Volume per atom of NiIrGe2 (Pmn2_1) as a function of biaxial strain in the (001) plane

For NiIrGe2 (Pmn2_1), which biaxial strain in the (001) plane gives a volume per atom of 15.019 Å³? Within 0.010 Å³ is close enough. Calculations with PBE in VASP 6.6.1 will tell. We can only run the calculations at -0.5, 0, +0.5 and +1 %.

At -0.5 %, the starting point, the value is 14.960 Å³.

So far the value is too low. Since stretching a crystal usually gives it more volume, the search moves to 0 %. The result is 15.021 Å³. That lies within the tolerance. The search is complete after two runs.